## Adjustment of share of Tl replaced by Cs to a target effective electron mass in Tl2SnCl6 (Fm-3m)

Calculations with LDA, carried out in SIESTA, are used to find the share of Tl replaced by Cs at which Tl2SnCl6 (Fm-3m) has an effective electron mass of 0.47 mₑ, to within 0.01 mₑ. All calculations use structures relaxed beforehand with r2SCAN. At settings other than 0, 25, 50, 75 and 100 %, no runs could be done.

The calculation at 0 % serves as a starting point and gives 0.44 mₑ. The value from the first run is too low, and that run used the extreme setting. Accordingly, the search continues on the one remaining side with 50 %, which gives 0.50 mₑ. By a linear estimate based on the last two runs, the target lies at about 25 %. The next run is therefore at 25 %, with the result 0.47 mₑ. With 0.47 mₑ at 25 %, the target of 0.47 mₑ is met.